Calculations with r2SCAN+rVV10, run in the unnamed code, are used to find the share of Al replaced by In at which AlFeCo2 (Heusler) has a volume per atom of 11.2 Å³ to within 0.1 Å³. The choice of setting is confined to 0, 33.3, 66.7 and 100 %.

First run: 13.0 Å³ at 100 %. The search began at one end of the range, where the value came out too high. Moving to the only side left, 33.3 % gives 11.8 Å³.

The last step helped but did not reach the target. The next run, at 0 %, gives 11.2 Å³. That is close enough to 11.2 Å³, and the search finishes here.